The question addressed here is the strain along [001] under uniaxial stress needed for the volume per atom of AlIn2SbP2 (Imm2) to reach 26.382 Å³ within 0.010 Å³. It is answered by PBEsol calculations run in VASP 6.6.1. Calculations are available only at -1, 0, +1 and +2 %.

A first calculation at +1 % yields 26.541 Å³.

It is known that stretching a crystal usually gives it more volume. Given a result that is too high, the search continued with −1 %, which gave 26.377 Å³. With this result inside the tolerance, the search is complete.